This part of the work searches over thickness of a film with (11-20) faces for WP (WC type) until its work function matches 4.671 eV to within 0.010 eV, using PBEsol calculations in VASP 6.6.1. The available settings are 4.8, 6.4, 8 and 9.6 Å, and nothing in between can be run.

Starting from 4.8 Å, we get 4.528 eV.

A value that is too low from the very end of the range narrows things down to one side. Our next run therefore used 6.4 Å, and it returned 4.666 eV.

That result falls inside the tolerance, which completes the search.